Finding the strain along [0001] under uniaxial stress that gives WC (WC type) a set uniaxial stress

The aim is to find the strain along [0001] under uniaxial stress that gives WC (WC type) a uniaxial stress of -11.253 GPa, to within 2.000 GPa. We run calculations with PBEsol in VASP 6.6.1 to find it. The runs are limited to -2.4, -1.2, +1.2 and +2.4 %.

We begin with a run at +2.4 %. It gives 20.681 GPa. It is known that more stretching needs more tensile stress. The current value is too high, so the next setting was -1.2 %. This run gave -11.422 GPa. That is close enough to the target of -11.253 GPa. The search stops here. To reach exactly -11.253 GPa, interpolation between the runs suggests a setting of about -1.18 %.